Screening crystals that contain nitrogen for a given minimum direct gap

This section searches 10 crystals that contain nitrogen for one with a minimum direct gap of 2.301 eV within 0.080 eV. Each candidate's minimum direct gap is calculated in turn with WC, using Elk. The crystal structures were relaxed beforehand with PBEsol, a different method from the one used for the values here.

For each candidate, the mean atomic mass is available in advance, as follows.

| candidate | structure | mean atomic mass (u) |
|---|---|---|
| InAlN2 | P4/mmm | 42.45 |
| Sr3SbN | Pm-3m | 79.73 |
| GaAlN2 | P-4m2 | 31.18 |
| ZnGeN2 | R-3m | 41.51 |
| BN | zinc blende | 12.41 |
| ScAl2InN4 | P4mm | 33.72 |
| InAlN2 | R3m | 42.45 |
| LaAgNCl | R3m | 74.06 |
| ScInN2 | R-3m | 46.95 |
| ScGaN2 | R-3m | 35.67 |

Earlier results for crystals that contain nitrogen show that those with a higher mean atomic mass mostly have a smaller minimum direct gap, and this guides the choice of candidates.

The search starts with InAlN2 (P4/mmm), which gives 2.434 eV. Since the result is above the target, ScInN2 is chosen next for its higher mean atomic mass of 46.95 u. Its result is 2.527 eV. Contrary to expectation, ScInN2 takes the value further from the target, which shows that the mean atomic mass does not determine everything. The search goes on. Since the result is above the target, LaAgNCl is chosen next for its higher mean atomic mass of 74.06 u. Its result is 2.245 eV. This meets the target of 2.301 eV to within tolerance, and the search among the crystals ends.